Problem: which of 11 crystals that contain selenium has a Debye temperature of 180.7 K, within 7.0 K? The Debye temperature is calculated with r2SCAN in VASP, one candidate at a time. The candidates, with their known mean atomic mass:

| candidate | mean atomic mass (u) |
|---|---|
| GaAgHg2Se2S2 (Fmm2) | 100.10 |
| CdPb2Se3 (P-3m1) | 127.29 |
| Al4Cu2AsPSe4 (C222) | 54.73 |
| GeSnSe2 (P4/mmm) | 87.32 |
| Al2CdSe4 (spinel) | 68.89 |
| Cd4SeS3 (Amm2) | 78.10 |
| CsKCdSe2 (P-4m2) | 88.47 |
| PdSe2 (Pa-3) | 88.12 |
| In2AgAsSe2 (I-4m2) | 95.06 |
| Ge3TeSeS (P3m1) | 76.09 |
| VSe (WC type) | 64.96 |

Within crystals that contain selenium, earlier results show that candidates with a higher mean atomic mass mostly have a lower Debye temperature. The next candidate is chosen accordingly.

The first candidate is In2AgAsSe2. Its Debye temperature comes out at 193.9 K. Since the value exceeds the target, we move to a higher mean atomic mass and take GaAgHg2Se2S2, whose mean atomic mass is 100.10 u. The result is 176.4 K. This crystal meets the target 180.7 K within the tolerance, so it is the one sought. The search ends after two runs.